Using SIESTA with LDA, we determine the strain along [100] under uniaxial stress at which the density of Ir2RuWO8 (Cmm2) comes to 10.455 g/cm³, allowing a tolerance of 0.008 g/cm³. Runs are limited to 0, +1, +2 and +3 %, and no intermediate settings are available.

Starting at 0 %, we obtain 10.529 g/cm³. So far the value is too high. It is known that stretching a crystal usually lowers its density. The search therefore moves to +1 %, which gives 10.457 g/cm³. The result is within the tolerance of the target value, so no further runs are needed.